At what strain along [100] under uniaxial stress does NiAuSn (I4/mmm) have a uniaxial stress of −0.841 GPa, within 0.200 GPa? LDA runs in SIESTA are used to find out. At -1.5, -0.75, +0.75 and +1.5 % a run is possible, and at no other setting.

Starting at +1.5 % yields 1.561 GPa. The value so far is too high. Since more stretching needs more tensile stress, the next setting is +0.75 %. It gives 0.760 GPa.

A straight line through the last two runs reaches the target near −0.75 %. The nearest available setting is −0.75 %, which gives −0.766 GPa. Here the search ends, since the result is within the tolerance.

The table gives every run, in order of execution.

```
strain (%),uniaxial stress (GPa)
1.5,1.561
0.75,0.760
-0.75,-0.766
```